Search over biaxial strain in the (001) plane for a target in-plane stress in Ta2O5 (Cmmm)

For Ta2O5 (Cmmm) we set out to find the biaxial strain in the (001) plane at which its in-plane stress reaches -10.12 GPa, within 0.90 GPa, by calculation with PET-OMAD-S in UPET. The calculations could only be carried out at -1.6, -0.8, +0.8 and +1.6 %, so the answer has to be read from these settings.

The search opened with a run at -0.8 %, which gave -4.80 GPa. Since more stretching needs more tensile stress, and the value found so far was too high, the search shifted to -1.6 %, where the result was -10.09 GPa. The result matches the target of -10.12 GPa within the tolerance, and with two runs made the search was finished.